# Volume per atom of Si7GeC8 (R3m) as a function of biaxial strain in the (0001) plane

Goal: find the biaxial strain in the (0001) plane at which the volume per atom of Si7GeC8 (R3m) equals 10.532 Å³ to within 0.020 Å³. Method: PET-OMat-S calculations in UPET 0.3.1. For this question, the set of allowed settings is fixed: -0.8, 0, +0.8 and +1.6 %.

At 0 %, the first run gives 10.688 Å³.

At this point the result is too high. It is known that stretching a crystal usually gives it more volume. Applying this, the next setting is −0.8 %, and the run gives 10.535 Å³.

The result meets the target of 10.532 Å³ within the tolerance. The search stops here.